## Choosing among crystals that contain magnesium by band gap

Exercise: which of 10 crystals that contain magnesium has a band gap of 5.9 eV, within 0.2 eV? The band gap is calculated with HSE06@PBE in GPAW 26.7.0, one candidate at a time. The structures used here come from an earlier relaxation with PBEsol.

For every candidate we already know the mean atomic mass. The table gives it.

```
candidate	mean atomic mass (u)
MgBeO2 (P3m1)	16.3
Mg4Ta2O9 (P3c1)	40.2
Mg2ZnCdS4 (Cm)	44.3
MgAs2O6 (P4_2/mnm)	30.0
Mg2OsH6 (Fm-3m)	27.2
KYMgN2 (P-4m2)	36.1
Mg6Zn4CdHgO12 (P1)	38.0
MgSnO3 (cubic perovskite)	38.2
Mg2GeSn5O8 (Pm)	52.7
MgZnSiO4 (I2_12_12_1)	26.0
```

What do earlier results tell us? For crystals that contain magnesium, the band gap is mostly smaller when the mean atomic mass is higher. We pick candidates with this in mind. We start with MgAs2O6. The result is 2.4 eV. Too low. We move to a lower mean atomic mass and choose MgBeO2 (16.3 u). This gives 6.3 eV. This is too high. So we pick a crystal with a higher mean atomic mass: MgZnSiO4, with 26.0 u. It gives 5.3 eV. After three runs, the search ends without a match for 5.9 eV. The mean atomic mass we need lies between 16.3 u and 26.0 u. This follows from the results and the rule that guided the search. No untried candidate lies in that window. The closest value we found was 6.3 eV, for MgBeO2.